Which of these 16 crystals that contain yttrium has a band gap of 2.12 eV, give or take 0.10 eV? One candidate at a time, PBEsol calculations in VASP 6.6.1 answer that.

From earlier calculations, the mean nearest-neighbour distance of each candidate is already known:

```
candidate,structure,mean nearest-neighbour distance (Å)
Y3TiN4,Pm-3m,2.3543
YInSi2O7,C2,1.7369
YTaSi2O8,I-4m2,1.7218
Y2Al2SiGe,Amm2,2.7409
Ca2Y2As2C,P-6m2,2.6588
YAl2N3,C2/c,2.0461
YAlO3,cubic perovskite,1.9905
Y2Ge2Te5,P-3m1,2.9584
Y2ScInN4,R-3m,2.3388
YNi2P2,I4/mmm,2.3861
Y2Sc3AlN6,P3m1,2.2486
YGa2In3N6,Amm2,2.1369
Y2ScN3,P-3m1,2.3524
Y6ScInN8,P2/m,2.3714
CaYMg4,F-43m,3.1946
YInB2N4,P2/m,1.5827
```

For crystals that contain yttrium, earlier results suggest that a larger mean nearest-neighbour distance usually comes with a smaller band gap, so the choice follows that trend. A first run on Y3TiN4 yields 0.00 eV. With the last result too low, YInB2N4 follows (mean nearest-neighbour distance 1.5827 Å, which is smaller), and it gives 2.06 eV. It falls within the tolerance, so the crystal has been found.